## A crystal with the wanted effective electron mass among crystals that contain silicon

We go through 8 crystals that contain silicon one at a time, computing the effective electron mass with PBEsol in GPAW, until one lands within 0.010 mₑ of 0.367 mₑ. The structures come from an earlier relaxation with PBE, a different method from the one used here. For each candidate, the band gap is already known from earlier calculations. The table collects these values.

```
candidate,band gap (eV)
SiCO4 (I-4),6.8
SiPbC2 (P-4m2),0.9
SiCO4 (F-43m),5.8
Si2N2O (Cmc2_1),4.8
Hf4SiGeSn2O16 (Pmmm),1.8
SiO2 (P3_221),5.6
Ca2SiCO6 (R32),3.7
Hf2SiSnO8 (Immm),1.9
```

Within crystals that contain silicon, earlier results show that a larger band gap mostly means a larger effective electron mass. The search relies on this rule for these crystals only. Hf4SiGeSn2O16 goes first, with an effective electron mass of 0.340 mₑ. Below target, so a larger band gap is next: Hf2SiSnO8 (1.9 eV) gives 0.370 mₑ. The result meets the target of 0.367 mₑ, so this crystal is the answer.